**Target volume per atom of Ti3Co3SiGe2 (P-62m): scan in strain along [11-20] under uniaxial stress**

For Ti3Co3SiGe2 (P-62m), the strain along [11-20] under uniaxial stress is varied until the volume per atom is within 0.008 Å³ of 12.854 Å³. All runs use PBEsol in VASP. The data set contains runs at -3, -2, -1 and 0 % and at no other settings.

Run 1: 0 %, result 13.003 Å³.

Value so far: too high. Physically, stretching a crystal usually gives it more volume. The search therefore moves to -2 %, with the result 12.901 Å³.

Fitting a straight line to the last two results puts the target near -2.9 %. The run at -3 %, the closest available setting, gives 12.851 Å³.

That lies within the tolerance, so no further runs are made.